MgZnW2O8 (P2): setting the density with the pressure

Using PBE in Quantum ESPRESSO, we look for the pressure that brings the density of MgZnW2O8 (P2) to 7.50 g/cm³, with a tolerance of 0.03 g/cm³. The available settings are limited to 0, 4, 8 and 12 GPa.

At 0 GPa, the first calculation yields 7.13 g/cm³. Our current value is too low, and pressure raises the density. The search therefore moves to 4 GPa, which gives 7.33 g/cm³. A straight line through the last two runs reaches the target at about 7.4 GPa. The nearest setting available is 8 GPa, which gives 7.51 g/cm³. The result is close enough to the target, so we are done after three runs.